### Setting the density of Ta3Co2Cu (P4/mmm): a search over share of Ta replaced by Nb

The question is which share of Ta replaced by Nb brings the density of Ta3Co2Cu (P4/mmm) to 9.877 g/cm³, within 0.300 g/cm³. Calculations with PBEsol in the unnamed plane-wave code answer it. Runs are available only at 0, 33.3, 50, 83.3 and 100 %.

Starting at 50 %, the calculation gives 11.759 g/cm³. The value is too high, and one run does not show the direction. A second run at 83.3 % gives 10.024 g/cm³. The target is 9.877 g/cm³, and this result is within tolerance. The search ends after two runs.